We are looking for a crystal among 16 films with (11-20) faces with a surface energy of 3.410 J/m², give or take 0.100 J/m². Each candidate is calculated in turn with PBEsol in VASP 6.6.1.

From previous calculations, we already know the mean nearest-neighbour distance of every candidate. They are listed below.

```
candidate           crystal structure    film  mean nearest-neighbour distance (Å)
AlN(11-20)                   P6_3/mmc  13.2 Å                               1.8938
NaNbO3(11-20)                     R3c   5.5 Å                               1.9698
Zn3Cd2Se2S3(11-20)                R3m   4.0 Å                               2.3109
AlGa2Sb2P(11-20)                 P3m1   6.3 Å                               2.5042
Si3C(11-20)                       R3m   6.6 Å                               1.9830
AlIn3N4(11-20)                   P3m1   5.1 Å                               1.9980
Zr2Hf2CN3(11-20)                P-3m1   6.3 Å                               2.1385
WMoB4(11-20)                      R3m   7.5 Å                               1.8955
CdPbSeS(11-20)                    R3m   8.1 Å                               2.6023
GaAgTeSe(11-20)                  P3m1   5.8 Å                               2.5080
Cs2PtC2(11-20)                  P-3m1  11.2 Å                               2.1363
CdO(11-20)                   wurtzite   9.1 Å                               2.1505
TaNbP2(11-20)                   P-6m2   9.9 Å                               2.4797
Ta2CN(11-20)                     P3m1   9.7 Å                               2.0190
AsP(11-20)                        R3m   5.4 Å                               2.2753
ScAlInN3(11-20)                  P3m1   6.2 Å                               2.0129
```

To choose among the candidates, we lean on earlier results for films with (11-20) faces. In those, a larger mean nearest-neighbour distance mostly came with a lower surface energy.

1. First up is CdPbSeS(11-20), with a surface energy of 0.382 J/m².
2. Since that falls short, we go for a smaller mean nearest-neighbour distance. WMoB4(11-20), with a mean nearest-neighbour distance of 1.8955 Å, gives 3.354 J/m².

So this crystal matches within the tolerance, and the search stops here.